We seek the biaxial strain in the (001) plane at which the density of CoNiSiGe (P2_1) equals 7.596 g/cm³ to within 0.006 g/cm³. The calculations use SevenNet-l3i5 as implemented in SevenNet. Runs are limited to -1.6, -0.8, 0, +0.8 and +1.6 %, and no intermediate settings are available.

The initial calculation at 0 % yields 7.566 g/cm³. So far the value is too low. It is known that stretching a crystal usually lowers its density. The search therefore moves to -1.6 %, which gives 7.610 g/cm³. A straight line through the last two runs reaches the target at about -1.09 %. The nearest available setting is -0.8 %, which gives 7.592 g/cm³. With this, the target of 7.596 g/cm³ is met within the tolerance, and the search stops here.